The question for AlInSe3 (R-3c) is at which pressure its mean nearest-neighbour distance reaches 2.5248 Å, within 0.0040 Å. We answer it with PET-OMat-S+D3(BJ) calculations in UPET 0.3.1. We can run the calculation at 0, 2, 4, 6 and 8 GPa, but not at settings between these values.

At 6 GPa, the starting point, the result is 2.4887 Å. Our current value was too low. Physics helps here: pressure usually brings the atoms closer together. That fixes the side of the next setting, 4 GPa, and the run there gave 2.5061 Å. A straight line through the last two runs reaches the target at about 1.9 GPa. The nearest setting available is 2 GPa, and it gives 2.5257 Å. This result is inside the tolerance, so the search is complete.